## Screening crystals that contain selenium for a target minimum direct gap

The question is which of 12 crystals that contain selenium has a minimum direct gap of 1.6 eV, within 0.1 eV. I calculate the minimum direct gap with PBEsol in SIESTA, one candidate at a time. All structures used here had already been relaxed with PBE.

The mean atomic mass of each candidate is known in advance, as listed here.

| candidate | mean atomic mass (u) |
|---|---|
| Pb2TeSe (R-3m) | 155 |
| ZnCd5Se5S (Pm) | 88 |
| Ge2TeSe (R-3m) | 88 |
| Sn4SeS7 (R3m) | 65 |
| Zn8SeS7 (P3m1) | 52 |
| Ge4Se5S3 (C2) | 65 |
| Mg5ZnSe5S (Pm) | 51 |
| MgMnSe2 (Fd-3m) | 59 |
| Sn2Pb3Te3Se2 (I4mm) | 140 |
| MgBiSbSe4 (C2/m) | 96 |
| ScCuSe2 (I-42d) | 67 |
| ScAuSeS (R3m) | 88 |

Earlier results for crystals that contain selenium show that those with a higher mean atomic mass mostly have a smaller minimum direct gap. This relation guides the choice among the candidates. The first candidate is Sn4SeS7, with a minimum direct gap of 0.9 eV. Below the target, so next comes Mg5ZnSe5S, whose mean atomic mass is lower at 51 u. It gives 2.2 eV. The straight line through the last two results meets the target near a mean atomic mass of 57 u, so I ran MgMnSe2, whose mean atomic mass of 59 u is the closest left. It gives 1.1 eV. A straight line through the last two points gives a target mean atomic mass of roughly 55 u. Among those left, Zn8SeS7 is closest at 52 u, and its result is 1.6 eV. That matches the target of 1.6 eV, and the search ends after four runs.